## Screening crystals of three elements by minimum direct gap

Among 17 crystals of three elements, the aim is one with a minimum direct gap of 1.462 eV, within 0.200 eV. Candidates are calculated one after another with PBEsol+D3 in SIESTA. Earlier calculations already give the formation energy of every candidate. They are listed below.

```
candidate            formation energy (eV/atom)
Cs2SiF6 (Fm-3m)                          -3.399
KHS (P2_1/m)                             -0.961
LiIO4 (I4_1/a)                           -0.627
Zn4TeSe3 (P-43m)                         -0.457
P2Te2Se (R-3m)                            0.050
Ga2TeSe (P3m1)                           -0.428
Zn4TeS3 (P3m1)                           -0.709
Mg5ZnO6 (Cmmm)                           -2.806
SrCaO4 (I422)                            -2.121
Zn5Te4Se (I-4)                           -0.270
LiNO2 (Imm2)                             -1.148
Rb2SnF6 (Fm-3m)                          -2.844
Si4GeC5 (R3m)                            -0.119
LiAsBr4 (C2/m)                           -1.173
Zn2In2O5 (P6_3/mmc)                      -1.658
In4Se3S (C2/m)                           -0.550
MgCdSe2 (P3m1)                           -0.856
```

Earlier results for crystals of three elements point to a rule that holds for most of them: a higher formation energy goes with a smaller minimum direct gap. The candidates were picked on that basis. KHS comes first. The calculation gives 3.296 eV. The result is above the target, so I took P2Te2Se, with a higher formation energy of 0.050 eV/atom. It gives 0.388 eV. The linear estimate from the last two results is a formation energy of about -0.323 eV/atom. The closest remaining candidate is Zn5Te4Se, at -0.270 eV/atom, giving 1.360 eV. This is the crystal in question. The search is finished after three runs.